Using PBE in VASP, I searched for the biaxial strain in the (100) plane at which Ga8As3P5 (Pm) has a volume per atom of 22.202 Å³, to within 0.020 Å³. The available runs cover 0, +0.5, +1 and +1.5 % and nothing in between.

Starting at 0 %, I obtain 21.868 Å³. With the value too low, I used what is known from physics: stretching a crystal usually gives it more volume. That pointed me to +0.5 %, and the run gave 22.032 Å³. By a linear estimate from the last two runs, the target lies near +1.02 %. I run the closest available setting, +1 %, and get 22.198 Å³. That is within the tolerance, so I ended the search here after three runs.